For La3AlC (Pm-3m), the biaxial strain in the (001) plane is varied until the density reaches 5.568 g/cm³ within 0.020 g/cm³. Each run is a PBE+D3(BJ) calculation in CP2K 2026.2. No values are stored for settings other than -3, -1.5, 0, +1.5 and +3 %.

First, at +3 %: 5.249 g/cm³.

It is known that stretching a crystal usually lowers its density. With the current value too low, the next setting is +1.5 %, and it gives 5.354 g/cm³.

Following a straight line through the last two points, the target should be reached near −1.6 %. At −1.5 %, the closest available setting, the result is 5.580 g/cm³.

Since this lies within the tolerance of the target, no further runs are needed.